This search looks for a crystal with a band gap of 1.033 eV, within 0.200 eV, among 12 crystals that contain sodium. Each candidate in turn gets an r2SCAN calculation in VASP 6.6.1.

For each candidate, earlier calculations supply the formation energy, shown in the table that follows.

```
candidate    structure  formation energy (eV/atom)
BaNa6Sb           R-3m                      −0.182
Na3YZnSe4        P-43m                      −1.175
Na2AgSn          F-43m                      −0.171
NaAg3C2O6        P-3m1                      −1.067
NaInSe2           R-3m                      −1.012
NaLiTaNbSe6         Cm                      −0.849
NaSn2           I4/mmm                      −0.080
NaAu3            Fm-3m                      −0.166
Na2PtI6          Fm-3m                      −0.816
K2Na2I2O        I4/mmm                      −1.503
KNa2InF6         Fm-3m                      −2.735
KNaCl2            Cmcm                      −1.976
```

The choice follows a trend in earlier results for crystals that contain sodium: where the formation energy is higher, the band gap is mostly smaller.

First, we calculate K2Na2I2O and obtain 1.982 eV. Since the value is too high, the next choice is NaAg3C2O6, with a higher formation energy of −1.067 eV/atom. The calculation returns 1.143 eV. This crystal is the one the search looks for, so the search ends here.